**Determination of the strain along [100] under uniaxial stress required for a target volume per atom in MgZnO2 (P4/mmm)**

The volume per atom of MgZnO2 (P4/mmm) was calculated with VASP at the LDA level for several values of the strain along [100] under uniaxial stress, until a value of 9.285 Å³ was reached within 0.007 Å³. The search is limited to the values -1, 0, +1 and +2 %, at which calculations can be performed.

The search was started at 0 %, where 9.237 Å³ was found. The value obtained so far was too low. Since stretching a crystal usually gives it more volume, the search moved to +2 %, which gave 9.327 Å³. A linear estimate based on the last two results places the target near +1.1 %. The closest available setting is +1 %, at which 9.282 Å³ was obtained. With this value, the target is reproduced within the tolerance, and the search was terminated.